**Finding the shear strain between [110] and [001] that gives Hg2TeSe (P-4m2) a chosen mean nearest-neighbour distance**

The aim is to find the shear strain between [110] and [001] at which the mean nearest-neighbour distance of Hg2TeSe (P-4m2) reaches 2.718 Å, within 0.002 Å. Calculations with PET-OMat-S+D3(BJ) in UPET 0.3.1 answer this. Only the settings 0, +1.8, +3.6 and +5.4 % are accessible in the calculations.

At 0 %, the result is 2.732 Å. The first run was made at an extreme setting. Its result was too high. This left only the settings on one side as candidates. The next choice was +3.6 %, which gave 2.694 Å. Drawing a straight line through the last two points places the target near +1.3 %. At +1.8 %, the nearest setting, the result is 2.717 Å. The target was 2.718 Å, and this result lies within the tolerance. The search therefore ends.